Target: a volume per atom of 10.357 Å³ for TiGeO4 (Pmmm), within 0.006 Å³, reached by adjusting the strain along [100] under uniaxial stress. Method: PBE, in CP2K. Within this protocol, a run can be made at each of -2, -1, 0, +1 and +2 %, and at no setting outside this list.

At 0 %, the starting point, the calculation gives 10.315 Å³. The value so far is too low. Since stretching a crystal usually gives it more volume, the next run moves to +1 %, which gives 10.345 Å³. The direction was right and the step too short, so +2 % is tried next and yields 10.376 Å³. The search ends without a match. Between +1 % and +2 % there is no further setting, and the target of 10.357 Å³ lies between their results. Neither is close enough. The nearer result belongs to +1 %, namely 10.345 Å³. Interpolating linearly, the target would be reached at about +1.4 %.